Selecting crystals of three elements by their effective hole mass

Calculations with PBEsol+D3(BJ) in VASP 6.6.1 were used to find which of 10 crystals of three elements has an effective hole mass of 0.590 mₑ, within 0.020 mₑ. We calculated one candidate at a time. The table below lists the band gap of each candidate, taken from earlier calculations.

```
candidate         structure  band gap (eV)
In2SeS                  R3m          0.487
LiAlSe2                 R3m          0.887
Mg2AsN3              Cmc2_1          2.724
Al4As3P               P-43m          1.176
GaAlSb2               P-4m2          0.469
Al4AsP3               P-43m          1.098
AlGa2P3              P6_3mc          1.304
AlGa2N3              P6_3mc          2.600
AlGa2As3             P6_3mc          0.882
AlSbO3     cubic perovskite          1.068
```

For crystals of three elements, earlier results indicate that the effective hole mass is mostly larger where the band gap is larger. The choice of candidates follows this trend.

For the first candidate, AlSbO3, the effective hole mass came out as 0.250 mₑ.

The value was too low. The next candidate, AlGa2P3, has a larger band gap of 1.304 eV, and it gave 0.309 mₑ.

A linear estimate from the last two results places the target near a band gap of 2.428 eV. The closest remaining candidate is AlGa2N3 (2.600 eV), which gave 0.597 mₑ.

It is therefore the crystal that was looked for. The search required three runs.